### On the share of Ga replaced by Al required for a given formation energy of Ga5SbP4 (Imm2)

This section seeks the share of Ga replaced by Al that brings the formation energy of Ga5SbP4 (Imm2) to -0.3858 eV/atom within 0.0090 eV/atom, using a series of PBE calculations in SIESTA. The set of settings at which calculations were possible is limited to 0, 20, 60, 80 and 100 %.

The first calculation, at 0 %, gives -0.3372 eV/atom. A value that is too high at an extreme setting leaves only one direction open. Accordingly, 60 % was examined next, and it gave -0.4392 eV/atom. On a linear estimate from the last two points, the target should be reached at roughly 29 %. At 20 %, the nearest setting available, the calculation gives -0.3802 eV/atom. This lies within the tolerance around the target of -0.3858 eV/atom, and the search ends after three runs.

A summary of all runs, in the sequence in which they were made, is provided below.

```
share replaced (%)  formation energy (eV/atom)
0                                      -0.3372
60                                     -0.4392
20                                     -0.3802
```